Which of 11 crystals of three elements has a maximum zone-centre phonon frequency without LO shift of 211.47 cm⁻¹ within 20.00 cm⁻¹? Candidates are calculated one at a time with PET-OMat-S in UPET 0.3.1.

For each candidate, mean nearest-neighbour distance is already available from earlier calculations:

\begin{tabular}{lr}
\hline
candidate & mean nearest-neighbour distance (Å) \\
\hline
Al8Co3Ru5 (Pmmm) & 2.542 \\
Ru2ReSi (Heusler) & 2.625 \\
Ga2TlP3 (I-4m2) & 2.438 \\
MgHg5S6 (Cm) & 2.556 \\
CrMoC2 (R-3m) & 2.099 \\
NbBiSe4 (Cm) & 2.642 \\
YScSb4 (Amm2) & 3.120 \\
Al7Cu2Ru5 (P4/mmm) & 2.577 \\
MnFeCo2 (I-4m2) & 2.475 \\
Zr6ZnNi (Pm-3) & 2.777 \\
Ga3InN4 (P3m1) & 1.985 \\
\hline
\end{tabular}

For crystals of three elements, earlier results show that those with a larger mean nearest-neighbour distance mostly have a lower maximum zone-centre phonon frequency without LO shift. The next candidate is chosen on this basis. Candidate 1: YScSb4. Result: 162.15 cm⁻¹. Since the value falls short of the target, Zr6ZnNi is chosen next for its smaller mean nearest-neighbour distance of 2.777 Å. Result: 223.74 cm⁻¹. This is the crystal sought, and the search ends.